Target: electron affinity of NaHO (P2_1/m) equal to 1.478 eV, within 0.020 eV. The thickness of a film with (010) faces needed is found from PBEsol calculations in the unnamed plane-wave code. No settings other than 5.1, 8.4, 11.8 and 15.2 Å can be run.

The first run is made at 15.2 Å. Result: 1.380 eV. The first run was made at an end of the available range and gave a value that was too low, so only settings on one side remain. 8.4 Å was run next and gave 1.478 eV. The result lies within the tolerance of the target, so the search was ended after two runs.